For Pb2TeS (R-3m), we look for the share of Te replaced by Se at which the volume per atom equals 29.3 Å³ to within 0.1 Å³. Each run uses PBEsol in VASP. Only the settings 0, 33.3, 66.7 and 100 % can be computed, and the search is restricted to them.

The first run, at 100 %, gives 27.1 Å³.
Run one was made at the edge of the available settings. Its value was too low, which leaves settings on one side only. Setting 66.7 % comes next and gives 27.8 Å³.
Right direction, not far enough: we move on to 33.3 % and obtain 28.6 Å³.
The straight line through the last two results meets the target at roughly 4 %. Running at the nearest setting, 0 %, gives 29.3 Å³.
With this, the target is met and the search is complete.